My aim was to find the biaxial strain in the (100) plane for which the density of Ni3Cu3Sn2 (Pmm2) comes to 8.94 g/cm³ with an accuracy of 0.01 g/cm³. I did this with PET-OMat-S in UPET. Only 0, +1, +2 and +3 % could be used as settings in my runs.

My first run, at +1 %, gave 9.13 g/cm³. Because stretching a crystal usually lowers its density, and my value was too high, I tried +3 % next and obtained 8.94 g/cm³. That is close enough to the target of 8.94 g/cm³, and the search ended after two runs.